The density of AlInP2 (P-4m2) should come to 3.679 g/cm³, give or take 0.006 g/cm³. We vary the biaxial strain in the (100) plane and compute the density with PBEsol in VASP 6.6.1. We can only run the calculations at 0, +0.8, +1.6 and +2.4 %.

At 0 %, the first run gives 3.718 g/cm³. So far the result is too high. We know that stretching a crystal usually lowers its density. This points to +1.6 %, which gives 3.639 g/cm³. A linear estimate from the last two runs points to about +0.79 %. We run the nearest setting, +0.8 %, and get 3.679 g/cm³. The result meets the tolerance. We stop here.